**Finding a wanted shear modulus among crystals of space group R3m**

The search covers 14 crystals of space group R3m, with the goal of a shear modulus of 23 GPa to within 2 GPa. Candidates are calculated one by one with PET-OMat-S as implemented in UPET. Earlier calculations give the mean nearest-neighbour distance of each candidate, as listed in the following table.

```json
[
  {"candidate": "LiInTe2", "mean nearest-neighbour distance (Å)": 2.7620},
  {"candidate": "In5As4P", "mean nearest-neighbour distance (Å)": 2.6488},
  {"candidate": "CaMgTeSe", "mean nearest-neighbour distance (Å)": 2.9142},
  {"candidate": "GdYPt2Pb2", "mean nearest-neighbour distance (Å)": 2.9205},
  {"candidate": "CrCdS2", "mean nearest-neighbour distance (Å)": 2.4340},
  {"candidate": "TiCoPt3Si10", "mean nearest-neighbour distance (Å)": 2.4333},
  {"candidate": "HfCrSiC", "mean nearest-neighbour distance (Å)": 2.2126},
  {"candidate": "ZrNbSiGe", "mean nearest-neighbour distance (Å)": 2.6246},
  {"candidate": "LiFe3Co3Ge4", "mean nearest-neighbour distance (Å)": 2.4213},
  {"candidate": "HfTa4W2C7", "mean nearest-neighbour distance (Å)": 2.2190},
  {"candidate": "Li3GaIn", "mean nearest-neighbour distance (Å)": 2.7471},
  {"candidate": "Ti2Al2Cu", "mean nearest-neighbour distance (Å)": 2.7172},
  {"candidate": "ScIn3Pt2", "mean nearest-neighbour distance (Å)": 2.7588},
  {"candidate": "Si2Ge3Sn2C", "mean nearest-neighbour distance (Å)": 2.3914}
]
```

The choice is guided by earlier results for crystals of space group R3m, in which a larger mean nearest-neighbour distance was mostly accompanied by a lower shear modulus.

Starting with LiFe3Co3Ge4, the search obtains a shear modulus of 69 GPa.

Since the result is above the target, a crystal with a larger mean nearest-neighbour distance is chosen next. This is In5As4P, whose mean nearest-neighbour distance is 2.6488 Å, and its result is 27 GPa.

This is too high, so the next candidate should have a larger mean nearest-neighbour distance: Ti2Al2Cu, with 2.7172 Å. It gives 24 GPa.

This is close enough to the target of 23 GPa, and the search among the crystals ends here.